Goal: find, among 9 crystals of space group Cm, a crystal with a density of 3.593 g/cm³, within 0.200 g/cm³. We run rVV10 in Quantum ESPRESSO on one candidate at a time. We already have the mean atomic mass for every candidate, listed below.

| candidate | mean atomic mass (u) |
|---|---|
| Bi2Te2Se | 150 |
| Ge2Pb2Te3Se3 | 118 |
| InBiTe3 | 141 |
| GaB2PN2 | 25 |
| AsP3 | 42 |
| Bi3As | 175 |
| B3As | 27 |
| InB2PN2 | 33 |
| AlB2PN2 | 18 |

So to pick the next candidate, we lean on what earlier results show for crystals of space group Cm: those with a higher mean atomic mass mostly have a higher density. Starting with Ge2Pb2Te3Se3, the result is 6.626 g/cm³. Since the result is above the target, we pick InB2PN2 with its lower mean atomic mass of 33 u. That gives 3.656 g/cm³. That matches the target of 3.593 g/cm³ within the tolerance, so this crystal is the one we wanted.